10 crystals of two elements. Looking for a volume per atom of 10.34 Å³ (within 0.60 Å³). One calculation per candidate, PBEsol in VASP.

Mean atomic mass is already known for every candidate. Listed below.

| candidate | mean atomic mass (u) |
|---|---|
| NaI (P2_13) | 74.9 |
| SbAs (rock salt) | 98.3 |
| Ga8N7 (P1) | 43.7 |
| CdO2 (Pa-3) | 48.1 |
| VH (CsCl type) | 26.0 |
| SrB6 (Pm-3m) | 21.8 |
| WS3 (ReO3 type) | 70.0 |
| In2O (antifluorite) | 81.9 |
| PbO (P6_3/mmc) | 111.6 |
| AlAs (zinc blende) | 51.0 |

Earlier results on crystals of two elements: mean atomic mass and volume per atom mostly rise together. A higher mean atomic mass usually means a larger volume per atom. This guides which candidate to try.

First candidate: PbO. Volume per atom: 20.38 Å³.

Over target, so lower mean atomic mass next. Candidate NaI, mean atomic mass 74.9 u. Result: 32.83 Å³.

NaI moved away from the target, against the rule of thumb. So mean atomic mass is not all that counts. Search continues. Over target, so lower mean atomic mass next. Candidate SrB6, mean atomic mass 21.8 u. Result: 10.40 Å³.

That matches the target of 10.34 Å³. This is the crystal we looked for.